**Finding the biaxial strain in the (0001) plane that gives TlPF6 (R-3m) the wanted volume per atom**

The question here is which biaxial strain in the (0001) plane gives TlPF6 (R-3m) a volume per atom of 15.535 Å³, within 0.030 Å³, and we settled it with PET-OMAD-S calculations in UPET. Calculations are available only at -1, 0, +1 and +2 %, so the answer is limited to these settings.

The search began at 0 %, where the value is 15.317 Å³. Given that stretching a crystal usually gives it more volume, a value that is too low points toward +1 %, and the run there gave 15.517 Å³. The result falls within the tolerance, so no further runs are needed. In total the search took two runs.